The task is to find the biaxial strain in the (010) plane at which AlInO3 (Cm) has a mean nearest-neighbour distance of 1.9162 Å, within 0.0020 Å. Each trial is a PBE calculation in VASP. Only the settings -1, 0, +1 and +2 % can be computed. Intermediate values are not available.

The opening run is made at 0 %, and it returns 1.9117 Å. As the current value is too low and stretching a crystal usually moves its atoms apart, the search moves to +1 %. This gives 1.9193 Å. The neighbouring settings 0 % and +1 % give results on either side of the target of 1.9162 Å, and neither is within the tolerance. Of the two, +1 % comes closer, with 1.9193 Å. If the result varied linearly between them, the target would be reached at about +0.6 %.